**Finding the biaxial strain in the (100) plane that gives CaMgF4 (P4/mmm) the wanted band gap**

Here we search for the biaxial strain in the (100) plane that gives CaMgF4 (P4/mmm) a band gap of 6.254 eV, within 0.020 eV. Each run is a calculation with PW91 in FLEUR MaX-R8.1. Keep in mind that the structures were first relaxed with PBE, and only then were the values calculated with another method. The available settings are -2, -1, 0, +1 and +2 %, and runs can only be done at these values.

The first run, at -1 %, gives 6.297 eV. The result is too high, but a single run does not show which way to move. A second run at -2 % gives 6.338 eV. With a straight line through the two latest results, we expect the target near 0.0 %. The nearest setting we have is 0 %, and there we get 6.213 eV. So the search ends without a match. The target, 6.254 eV, lies between the results of the neighbouring settings -1 % and 0 %, and neither is close enough. Of the two, 0 % comes closest with 6.213 eV. If we join the two results with a straight line, it crosses the target at about -0.5 %.